# Searching crystals of three elements for a target median optical transition energy

The question is which of 9 crystals of three elements has a median optical transition energy of 2.46 eV, within 0.20 eV. The median optical transition energy is calculated with PBEsol in GPAW, one candidate at a time.

Values of the band gap, known from earlier calculations, are given for each candidate in the table below.

| candidate | structure | band gap (eV) |
|---|---|---|
| CaWSe4 | I4_1/a | 0.30 |
| In12FeOs3 | Amm2 | 0.20 |
| PbTiO3 | cubic perovskite | 1.55 |
| AlCuSe2 | P6_3/mmc | 0.87 |
| MgSiO3 | Cmcm | 4.86 |
| SiC2N4 | Pn-3m | 4.21 |
| CuBSe2 | I-42d | 1.36 |
| Ba3PbO4 | Amm2 | 1.69 |
| ZnSiN2 | Pna2_1 | 3.42 |

Earlier results show a trend among crystals of three elements: the band gap and the median optical transition energy mostly rise together, so a larger band gap points to a higher median optical transition energy. The candidates are chosen accordingly.

Ba3PbO4 comes first and gives 5.94 eV. The next candidate, In12FeOs3, has a smaller band gap of 0.20 eV, chosen because the last result was too high. Its result is 2.45 eV. The search therefore ends here, with this crystal as the one sought.